## Setting the lattice parameter a of Ni2SbAs (P-6m2) by varying the pressure

Calculations with SCAN in VASP are used to find the pressure at which the lattice parameter a of Ni2SbAs (P-6m2) equals 3.7262 Å within 0.0030 Å. The choice is limited to 0, 2, 4 and 8 GPa, since calculations are possible at these settings and at no others.

The search begins at 8 GPa, with a result of 3.6850 Å. It is known that pressure usually shortens the lattice parameters. Because the current value is too low, the next run used 4 GPa and obtained 3.7134 Å. The last two runs, joined by a straight line, point to about 2.2 GPa. At 2 GPa, the nearest available setting, the result is 3.7274 Å. Since the result is within the tolerance, the search ends.